The question addressed is which of 13 crystals that contain antimony has a maximum zone-centre phonon frequency without LO shift of 310.3 cm⁻¹, within 8.0 cm⁻¹. The maximum zone-centre phonon frequency without LO shift is calculated one candidate at a time with r2SCAN+D3(BJ) in VASP. Earlier calculations provide the bulk modulus of every candidate, as shown below.

```
candidate	bulk modulus (GPa)
SbAsTeSe2 (P2/m)	33.7
BiSb7 (R3m)	38.9
GaSb (zinc blende)	54.5
Al3BSb2As2 (Amm2)	73.1
InSb (zinc blende)	45.5
Sb4Se3 (R-3m)	36.1
In3Sb2P (Imm2)	52.1
AlGaIn2Sb4 (Pmm2)	51.3
AlSb (zinc blende)	57.8
SnSb7 (R3m)	37.8
Al3InSb2As2 (Amm2)	62.6
BiSbTe3 (R3m)	30.7
Ga3SbAsP (Imm2)	71.0
```

Earlier results for crystals that contain antimony show that those with a higher bulk modulus mostly have a higher maximum zone-centre phonon frequency without LO shift. This trend is used to guide the choice of candidates.

A first calculation was made for Al3BSb2As2, giving 503.9 cm⁻¹. The last result lies above the target, which points to a crystal with a lower bulk modulus. AlGaIn2Sb4, at 51.3 GPa, produces 308.9 cm⁻¹. A value of 308.9 cm⁻¹, obtained for AlGaIn2Sb4, meets the target of 310.3 cm⁻¹, so no further candidates were calculated after two runs.